**Among crystals of two elements, a crystal with the wanted elastic constant C12**

One candidate at a time, r2SCAN calculations in the unnamed plane-wave code give the elastic constant C12 of 8 crystals of two elements, with the aim of reaching 89.06 GPa within 4.00 GPa. Values of the volume per atom for all candidates come from earlier calculations and are shown here.

| candidate | structure | volume per atom (Å³) |
|---|---|---|
| AlPd | R-3m | 14.6 |
| TaGe | zinc blende | 24.5 |
| CuSe | zinc blende | 20.1 |
| CuS | zinc blende | 17.2 |
| V7Mn | I4/mmm | 12.8 |
| SnC | zinc blende | 16.1 |
| TiW2 | I4/mmm | 15.9 |
| CuTe | zinc blende | 24.9 |

Since earlier results for crystals of two elements show that those with a larger volume per atom mostly have a lower elastic constant C12, the volume per atom of each candidate offered a guide to where its elastic constant C12 would lie.

CuSe is calculated first. Its elastic constant C12 is 73.80 GPa. The result is too low. Turning to a smaller volume per atom, the next candidate is CuS (17.2 Å³), which gives 87.06 GPa. This is the crystal sought, since its result meets the target of 89.06 GPa.